Locating the share of C replaced by B at which LiC6 (P6/mmm) reaches a set lattice parameter c

For LiC6 (P6/mmm), we look for the share of C replaced by B at which the lattice parameter c equals 3.7376 Å to within 0.0040 Å. Each run uses r2SCAN in VASP 6.6.1. We can run the calculation at 0, 2.78, 5.56 and 8.33 %, but not at any other setting.

At 5.56 %, the first result is 3.6928 Å. The first value is too low, and one point gives no direction. The run at 8.33 % returns 3.7353 Å. That meets the target of 3.7376 Å within the tolerance. The search ends after two runs.